## Searching crystals of space group I4mm for a given Fermi velocity

This part of the data set asks which of 11 crystals of space group I4mm has a Fermi velocity of 8.09 ×10⁵ m/s, within 0.30 ×10⁵ m/s. The Fermi velocity is calculated for one candidate at a time with r2SCAN in VASP. The geometries were not relaxed with the method used for the values here, but with PBE. The search uses the mean atomic mass of each candidate, already known and given in this table.

```
candidate	mean atomic mass (u)
MnFeCo	56.57
CuSnO2	53.56
AlCuAg	66.13
FeCoPt	103.29
AlNiAg	64.52
AlCoCu	49.82
SnP	74.84
TaSiGe	93.89
NiCuRu	74.44
CoNiCu	60.39
AlCoAg	64.59
```

For crystals of space group I4mm, the mean atomic mass and the Fermi velocity have mostly risen together in earlier results. Those with a higher mean atomic mass tend to have a higher Fermi velocity, and this guides the choice.

The search begins with NiCuRu, which gives 2.87 ×10⁵ m/s. The last result is too low, so a crystal with a higher mean atomic mass is next: TaSiGe, whose mean atomic mass is 93.89 u. It gives 8.12 ×10⁵ m/s. With this result the search is complete. It took two runs in total.